Searching among crystals that contain aluminium for a target transverse speed of sound

Among 15 crystals that contain aluminium, one is sought with a transverse speed of sound of 2.73 km/s, within 0.08 km/s. Since each transverse speed of sound must be calculated with SevenNet-l3i5 in SevenNet, the candidates are taken one by one.

The following table gives the known mean atomic mass of every candidate.

```json
[
  {"candidate": "Al3AsPN", "structure": "P3m1", "mean atomic mass (u)": 33.5},
  {"candidate": "Al3NiPtRh", "structure": "P4mm", "mean atomic mass (u)": 72.9},
  {"candidate": "La3Al2RuO9", "structure": "P4/mmm", "mean atomic mass (u)": 47.7},
  {"candidate": "AlGaInP3", "structure": "Imm2", "mean atomic mass (u)": 50.7},
  {"candidate": "Sr2NbAlO6", "structure": "Fm-3m", "mean atomic mass (u)": 39.1},
  {"candidate": "AlInO3", "structure": "cubic perovskite", "mean atomic mass (u)": 38.0},
  {"candidate": "Y4AlGaN6", "structure": "Cm", "mean atomic mass (u)": 44.7},
  {"candidate": "AlIn3N4", "structure": "P-43m", "mean atomic mass (u)": 53.4},
  {"candidate": "CaScAl4", "structure": "Pmma", "mean atomic mass (u)": 32.2},
  {"candidate": "LaScTiAlO6", "structure": "R3", "mean atomic mass (u)": 35.5},
  {"candidate": "AlGaIn2Se6", "structure": "R3", "mean atomic mass (u)": 80.0},
  {"candidate": "AlMo3", "structure": "Fm-3m", "mean atomic mass (u)": 78.7},
  {"candidate": "AlGa4As4N", "structure": "I-4m2", "mean atomic mass (u)": 62.0},
  {"candidate": "AlGaIn2Se6", "structure": "P-6m2", "mean atomic mass (u)": 80.0},
  {"candidate": "NbAlO4", "structure": "I-4m2", "mean atomic mass (u)": 30.6}
]
```

In earlier results for crystals that contain aluminium, the mean atomic mass and the transverse speed of sound mostly move in opposite directions: a higher mean atomic mass goes with a lower transverse speed of sound. This is used to select the next candidate.

For Al3NiPtRh, taken first, the result is 1.82 km/s. Since the value lies below the target, AlGaInP3 follows, with its lower mean atomic mass of 50.7 u. It yields 3.17 km/s. The last two results indicate, by a linear estimate, a mean atomic mass of roughly 57.9 u. Among those left, AlGa4As4N with 62.0 u is nearest, and its result is 2.35 km/s. A linear estimate from the last two results suggests a mean atomic mass of about 56.8 u. The closest remaining candidate is AlIn3N4, at 53.4 u, which yields 3.13 km/s. The rule guiding the search and the values computed so far both point to a mean atomic mass from 53.4 u to 62.0 u. Every candidate not yet tried lies outside this interval. The search therefore ends after four runs, with AlGa4As4N closest at 2.35 km/s.